Calculations with PBE in VASP are used to find the share of Sb replaced by As at which the volume per atom of InAlSb2 (P-4m2) equals 28.089 Å³ to within 0.300 Å³. Only the settings 0, 25, 50, 75 and 100 % were available for the runs.

With 50 % as the first setting, the result is 29.648 Å³.

One run does not reveal in which direction a lower value lies, so a second run is made at 75 %. The result is 27.932 Å³.

With this value inside the tolerance, the search is complete after two runs.

Between the runs, interpolation places exactly 28.089 Å³ at about 72.7 %.